At which pressure does the change in volume per atom of La2NiSnO6 (P4/mmm) reach -3.15 %, within 0.10 %? Calculations with r2SCAN in VASP can answer this. Runs were possible at a fixed set of settings only. These were 1.5, 3, 4.5 and 6 GPa.

At 1.5 GPa, the calculation gives -0.84 %. The first run sat at one end of the range of settings, and its value was too high. That leaves only settings on one side. The next run uses 4.5 GPa. It gives -2.39 %.

Draw a straight line through the last two points. It reaches the target near 6.0 GPa. At 6 GPa, the nearest option, the result is -3.12 %. That is within the tolerance, and the search ends.

For reference, the table shows each run from the search above, in the order they were made.

| pressure (GPa) | change in volume (%) |
|---|---|
| 1.5 | -0.84 |
| 4.5 | -2.39 |
| 6 | -3.12 |